Which of 8 niobium-doped crystals that contain oxygen has a substitution energy of 1.2 eV, within 0.2 eV? The substitution energy is calculated with PET-OMat-S+D3(BJ) in UPET, one candidate at a time. The following table shows the distance to the site's neighbours of each candidate. These values come from earlier calculations.

| candidate | crystal structure | defect | mean distance to neighbours (Å) |
|---|---|---|---|
| HfTiO4 | I-4m2 | Nb-doped, cell of 30 atoms | 2.01 |
| ZrTi2Pb3O9 | Pm | Nb-doped, cell of 30 atoms | 1.99 |
| Si3GeO8 | Cmmm | Nb-doped, cell of 48 atoms | 1.98 |
| ZrHf3O8 | Amm2 | Nb-doped, cell of 24 atoms | 2.02 |
| Ta2O5 | Pbam | Nb-doped, cell of 28 atoms | 1.95 |
| GeO2 | P4_12_12 | Nb-doped, cell of 24 atoms | 1.89 |
| ZrHfTi2O8 | P2 | Nb-doped, cell of 24 atoms | 1.97 |
| ZrO2 | P4_2/nmc | Nb-doped, cell of 24 atoms | 1.99 |

Among niobium-doped crystals that contain oxygen, a larger distance to the site's neighbours usually goes with a higher substitution energy. The search uses this as a guide.

1. The first candidate is Nb-doped HfTiO4. Its substitution energy comes out at 3.3 eV.
2. The result is too high. The next pick is Nb-doped ZrHfTi2O8, with a smaller distance to the site's neighbours of 1.97 Å. It returns 2.0 eV.
3. A linear estimate from the last two results points to a distance to the site's neighbours near 1.95 Å. The closest remaining candidate is Nb-doped Ta2O5, with 1.95 Å. Its result is 1.1 eV.

This crystal matches 1.2 eV closely enough. The search is over.